Candidate search by maximum zone-centre phonon frequency without LO shift across crystals of four elements

To find which of 9 crystals of four elements reaches a maximum zone-centre phonon frequency without LO shift of 297.2 cm⁻¹ (within 20.0 cm⁻¹), candidates were run one by one with PBEsol in the unnamed plane-wave code.

The table below lists the bulk modulus of each candidate, taken from earlier calculations.

| candidate | bulk modulus (GPa) |
|---|---|
| HfTaMoC3 (Imm2) | 314.5 |
| BaSrMg4Sb4 (P2/m) | 40.1 |
| BaBiAsO6 (P312) | 91.4 |
| Al4Co2RhRu (I4/mmm) | 203.9 |
| Ta2NbCN2 (P-6m2) | 333.9 |
| LaBi2ClO4 (P4/mmm) | 70.2 |
| BaSn2PbO6 (P4/mmm) | 157.1 |
| SiGeSn2O8 (Cmm2) | 217.4 |
| Ba2TaInO6 (P4/mmm) | 151.2 |

Guided by earlier results for crystals of four elements, where a higher bulk modulus mostly came with a higher maximum zone-centre phonon frequency without LO shift, the search picks candidates accordingly.

Ba2TaInO6 was calculated first and gives 751.2 cm⁻¹. That is too high, so a crystal with a lower bulk modulus is next: BaSrMg4Sb4, with a bulk modulus of 40.1 GPa. It gives 259.3 cm⁻¹. The next choice follows a straight line through the last two results, which reaches the target at a bulk modulus near 48.7 GPa. Nearest remaining is LaBi2ClO4 (70.2 GPa), with 505.4 cm⁻¹. After three runs, the search ends without a candidate. The guiding rule and the data collected place the required bulk modulus between 40.1 GPa and 70.2 GPa, and no remaining untried candidate lies there. Closest result: BaSrMg4Sb4, with 259.3 cm⁻¹.